Finding a crystal with a set band gap among crystals of space group I4/mmm that contain oxygen

The task is to find which of 10 crystals of space group I4/mmm that contain oxygen has a band gap of 2.49 eV, within 0.10 eV. The band gap is calculated one candidate at a time with PBE in ABINIT. Previous calculations provide the formation energy of all candidates, as follows:

| candidate | formation energy (eV/atom) |
|---|---|
| Fe2O3 | -1.06 |
| Zr2N2O | -2.12 |
| CaSc2CO2 | -2.00 |
| Sr2RuO4 | -2.08 |
| Ba2RuO4 | -2.00 |
| Ba2ZrO4 | -3.06 |
| Ca2RuO4 | -2.06 |
| SrLi2Ta2O7 | -2.80 |
| Ba2SnO4 | -2.29 |
| RbAgO | -0.77 |

Earlier results for crystals of space group I4/mmm that contain oxygen show that those with a higher formation energy mostly have a smaller band gap. That gives a sensible way to choose which candidate to try.

1. Starting with Fe2O3, the calculated band gap is 0.00 eV.
2. The value is too low. Going to a lower formation energy leads to Ba2SnO4 at -2.29 eV/atom, which gives 2.45 eV.

This is close enough to the target of 2.49 eV, so the search ends here, after two runs.